For ZnGa4CdO8 (F-43m), which biaxial strain in the (001) plane gives a minimum direct gap of 3.668 eV within 0.005 eV? Calculations with HSE06@PBE in GPAW 26.7.0 decide. Before these calculations, the structures had been relaxed with PBEsol. Given: calculations can be carried out at -4.5, -3, -1.5 and 0 % and at no intermediate or further setting.

Starting at −3 %: 3.658 eV. The value is too low. One run does not give the direction, so a second run follows at −1.5 %: 3.634 eV. Since the last step went the wrong way, the next run is on the other side, at −4.5 %. Result: 3.685 eV. Search ended without a match. Adjacent settings −4.5 % and −3 % bracket 3.668 eV, yet neither is within the tolerance. The nearer result is that of −3 %, 3.658 eV. By linear interpolation, the target would be reached at about −3.6 %.